Among 14 crystals that contain silicon, a crystal with an electronic permittivity of 2.2, within 0.2, was sought by calculating the electronic permittivity of one candidate after another with LDA in VASP. Earlier calculations give the band gap for each candidate, as shown below.

| candidate | band gap (eV) |
|---|---|
| Hf5SiN8 (I-4) | 1.7 |
| Sc2Si2O7 (C2/m) | 4.4 |
| SiO2 (P4_12_12) | 5.5 |
| Sc2TiSiO7 (Cm) | 4.1 |
| SiO2 (rutile) | 5.7 |
| Si2N2O (Cmc2_1) | 5.0 |
| SiO2 (C222_1) | 5.5 |
| Li2SiO3 (Cmc2_1) | 5.4 |
| HfSiO4 (Cmmm) | 1.8 |
| ScTaSi2O8 (I-4m2) | 3.7 |
| HfSiO4 (I-4m2) | 4.0 |
| ZrSiO4 (Cmmm) | 1.3 |
| HfPtSi (half-Heusler) | 1.4 |
| LiSi2N3 (Cmc2_1) | 5.0 |

In earlier results for crystals that contain silicon, the electronic permittivity mostly falls as the band gap rises, and this relation guided which candidate came next. The initial candidate, Si2N2O, has a calculated electronic permittivity of 3.4. The value being too high, the search turns to SiO2 (P4_12_12), which has a larger band gap (5.5 eV). Its calculated value is 2.3. Its result meets the target of 2.2 within the tolerance, which identifies it as the crystal sought.